I wanted to know at which biaxial strain in the (110) plane the band gap of SiO2 (rutile) reaches 5.19 eV, within 0.06 eV. I answered this with calculations using PBEsol in Quantum ESPRESSO. I can only run the calculation at the following settings: 0, +1, +2 and +3 %.

The first run, at 0 %, gives 5.37 eV.

At the extreme setting used first, the result was too high. I therefore turned to the remaining side and ran +2 %, which gives 4.74 eV.

The linear estimate from the last two runs is about +0.6 %. I used +1 %, the nearest setting available, and it gives 5.06 eV.

The target of 5.19 eV lies between the results for 0 % and +1 %, two neighbouring settings, but neither result is within the tolerance. The closer of the two is +1 %, with 5.06 eV. A straight line between the two results reaches 5.19 eV at about +0.6 %.

The table below records every run, in the order in which I performed them.

```
strain (%)  band gap (eV)
0                    5.37
2                    4.74
1                    5.06
```